The pressure at which the lattice parameter a of Ta3NbO10 (Amm2) reaches 7.0592 Å, within 0.0060 Å, is determined from PBEsol calculations performed with the unnamed code. Only the settings 0, 1.5, 3 and 4.5 GPa were accessible to the calculations.

At 0 GPa, a value of 7.1428 Å is obtained.

3 GPa was tried next, because the value so far was too high and pressure usually shortens the lattice parameters. It gave 7.0618 Å. This result is within the tolerance, so the search was concluded.